This search asks at which biaxial strain in its plane the ionisation energy of CdH2O2 (single layer) reaches 4.61 eV, within 0.01 eV. r2SCAN calculations in VASP answer it. For this question, the data set offers runs at -2, -1, 0, +1 and +2 % and nowhere else.

At −2 %, the first calculation yields 4.56 eV.

The search opens at the extreme setting, and the result falls short of the target. Settings on one side are all that is left, and the next run, at 0 %, yields 4.67 eV.

A linear estimate from the last two runs puts the target near −1.1 %. We run at −1 %, the closest setting available, and obtain 4.62 eV.

The result is close enough to the target, and no further run is needed.